**Tuning the volume per atom of HfTaVS6 (P3m1) by strain along [1-100] under uniaxial stress**

The question is at which strain along [1-100] under uniaxial stress the volume per atom of HfTaVS6 (P3m1) reaches 19.09 Å³, within 0.02 Å³. We answer it with PBE+D3(BJ) calculations in GPAW 26.7.0. For this question, only the settings -2, -1, 0, +1 and +2 % are open to us in the runs.

At −2 %, the first calculation gives 18.62 Å³. Known from physics: stretching a crystal usually gives it more volume. With the current value too low, the search moves to −1 % and obtains 18.74 Å³. A straight line through the last two runs reaches the target at about +1.9 %. The nearest available setting is +2 %, which gives 19.10 Å³. The result is within the tolerance, which completes the search. In total we made three runs.